**Selecting from crystals that contain germanium by transverse speed of sound**

Which of 15 crystals that contain germanium has a transverse speed of sound of 3.7 km/s, within 0.1 km/s? The transverse speed of sound is calculated with PET-OMAD-S in UPET 0.3.1, one candidate at a time. Earlier calculations give the volume per atom of each candidate:

\begin{tabular}{lr}
\hline
candidate & volume per atom (Å³) \\
\hline
Si7Ge (Pm) & 20.312 \\
Au6GeSn (Pmm2) & 17.797 \\
Mo2Si3Ge (Aem2) & 13.653 \\
Si4GeSnC4 (Cm) & 13.010 \\
Ge2SnS3 (Cm) & 21.138 \\
ZnPtGe2 (P-3m1) & 17.643 \\
Ti3TaSi3Ge (Pm) & 14.880 \\
HfSiGeN4 (Cc) & 11.398 \\
Ge5Sn7 (P3m1) & 29.578 \\
Cd4Ge4As3P5 (Cm) & 23.797 \\
La3Ge2N3O4 (I-4m2) & 12.587 \\
Pt3Ge (Cu3Au type) & 14.954 \\
Zr3Ge3N8 (R-3m) & 11.821 \\
Pt4Si3Ge (Pmc2\_1) & 15.190 \\
Si6GeC7 (R3m) & 10.565 \\
\hline
\end{tabular}

Earlier results for crystals that contain germanium show that those with a larger volume per atom mostly have lower values of transverse speed of sound. This guides the choice. For Mo2Si3Ge, the first candidate, the transverse speed of sound is 4.6 km/s. This is above the target. A candidate with a larger volume per atom should help, and ZnPtGe2 has one, at 17.643 Å³. Its result is 1.2 km/s. By a straight line through the last two points, the target lies at a volume per atom near 14.709 Å³. The closest candidate left, Ti3TaSi3Ge at 14.880 Å³, yields 3.7 km/s. Being close enough to 3.7 km/s, this crystal ends the search.